AlAs (rock salt): setting the density by share of As replaced by Sb

For AlAs (rock salt), the question is which share of As replaced by Sb gives a density of 4.692 g/cm³, to within 0.030 g/cm³. It is answered with OFR2 calculations in VASP. Only the following settings can be calculated: 0, 25, 50, 75 and 100 %.

A first run at 75 % yields 5.181 g/cm³. This is too high, and one run does not show which way to move, so a second run is made at 50 %. It gives 5.013 g/cm³. The straight line through the two most recent runs meets the target at about 2 %. At 0 %, the nearest setting, the result is 4.677 g/cm³. That is close enough to 4.692 g/cm³, and the search finishes here.